## The band gap of InSb (zinc blende) as the thickness of a film with (110) faces is varied

Using GPAW 26.7.0 and PW91, we look for the thickness of a film with (110) faces at which the calculated band gap of InSb (zinc blende) equals 0.428 eV, allowing a deviation of 0.040 eV. The structures entering these calculations come from an earlier relaxation with PBE. Only 4.7, 9.4, 14.1 and 18.8 Å are available as settings for the runs, and any answer must be chosen from among them.

At 9.4 Å, where we start, the calculation gives 0.760 eV. The value lies above the target. Since one run does not show the direction, we try 4.7 Å next, which gives 1.090 eV.

Since the last step made things worse, we turn around and go to 14.1 Å, obtaining 0.438 eV. The result is within the accepted tolerance, so we can stop.